The goal here is to find the share of Sr replaced by Ba at which Sr2SnO4 (Cmce) has a lattice parameter b of 12.8262 Å, within 0.0400 Å. We answer this with SevenNet-l3i5, using SevenNet 0.13.0. You may choose only among 0, 25, 50, 75 and 100 %, since no other settings can be run.

The first run, at 0 %, gives 12.5860 Å. The first run used a setting at one end of the range, and its value came out too low. Only settings on one side remain, so the next run uses 25 %. It gives 12.8054 Å. This meets the tolerance, and the search finishes.